## Screening crystals of space group C2 for a target minimum direct gap

There are 8 crystals of space group C2 to choose from. The aim is a minimum direct gap of 4.3 eV, within 0.1 eV. Candidates are calculated one after the other with LDA in SIESTA 5.4.2. All structures had already been relaxed with PBE. This is a different method from the one used for the values. The mean atomic mass of all candidates is already available. It is listed below.

```
candidate   mean atomic mass (u)
K6TaNbO16                  31.85
SrAg4PbO4                  79.03
Ge4Se5S3                   65.13
ZnSi2SnO7                  32.02
PdPtF8                     45.35
Na6TaNbO16                 27.82
Li6TaNbO16                 23.81
Si2GeO6                    24.98
```

Earlier results for crystals of space group C2 show a pattern. Those with a higher mean atomic mass mostly have a smaller minimum direct gap. This guides our choice among them.

SrAg4PbO4 is the first candidate. It gives a minimum direct gap of 1.9 eV. This is below the target. A lower mean atomic mass should help. ZnSi2SnO7 has a mean atomic mass of 32.02 u, and its result is 2.9 eV. The result is too low. The search moves to a lower mean atomic mass. The next candidate is Si2GeO6, at 24.98 u. It yields 4.3 eV. This value is close enough to 4.3 eV. The search is complete after three runs.